### Matching a target shear modulus within a set of crystals of space group Pm

Which of 12 crystals of space group Pm has a shear modulus of 19 GPa, within 3 GPa? Candidates are calculated one after another with PET-MAD-S 1.6, run in UPET 0.3.1. Known volume per atom of the candidates, from previous calculations:

| candidate | volume per atom (Å³) |
|---|---|
| ZnCd3TeSe2S | 27.691 |
| Al3GaP4 | 20.519 |
| Cd8Te3Se3S2 | 30.176 |
| ZrHfTi2N2 | 13.948 |
| Sc2Br3Cl3 | 30.752 |
| Ge5C3 | 14.269 |
| HfTi3Si2Ge2 | 15.968 |
| BaCa7Pb16 | 31.667 |
| Ti4Pd3PtSi8 | 14.641 |
| Ga3Au2Ir2Sn3 | 19.597 |
| CuAg5Bi2 | 19.909 |
| Al5InAs6 | 23.755 |

Among crystals of space group Pm, a larger volume per atom has mostly gone with a lower shear modulus in earlier results. The choice is guided by this.

The search starts with Al3GaP4, for which a shear modulus of 48 GPa is obtained. To bring the result down, ZnCd3TeSe2S is calculated next, with a larger volume per atom of 27.691 Å³. It gives 18 GPa. With this, a crystal matching the target of 19 GPa is identified. The search ends here.